### Adjusting the thickness of a film with (10-10) faces to obtain the required ionisation energy in ZnS (P6_3mc)

This section determines, by PBE calculations in the unnamed code, the thickness of a film with (10-10) faces that brings the ionisation energy of ZnS (P6_3mc) to 5.853 eV with a tolerance of 0.006 eV. The available runs are restricted to 6.7, 10, 13.3 and 16.7 Å.

Starting at 13.3 Å yields 5.831 eV. That is too low, but which way to go is not yet known from one run. A trial at 6.7 Å gives 5.947 eV. Since the target falls between the values at 6.7 Å and 13.3 Å, a run at 10 Å, which sits between them, comes next. This gives 5.851 eV. This is within tolerance of the target, so the search ends here.